## Sb3O7F (Cmmm): setting the density by means of share of Sb replaced by Nb

The question addressed here is which share of Sb replaced by Nb gives Sb3O7F (Cmmm) a density of 6.03 g/cm³, with a tolerance of 0.05 g/cm³. The answer is obtained from PBE calculations in VASP. Runs can be carried out at 0, 33.3, 66.7 and 100 % only.

Starting at 33.3 %, the value obtained is 5.66 g/cm³.

Being below the target, this result calls for a second run to show the direction of change. At 66.7 %, the value is 5.31 g/cm³.

The previous step increased the distance to the target, so the search continues on the other side at 0 %, with the result 6.02 g/cm³.

The result matches the target within the tolerance, and the workflow stops after three runs.

The following table records every run described above, in the order of execution.

```
share replaced (%)  density (g/cm³)
33.3                           5.66
66.7                           5.31
0                              6.02
```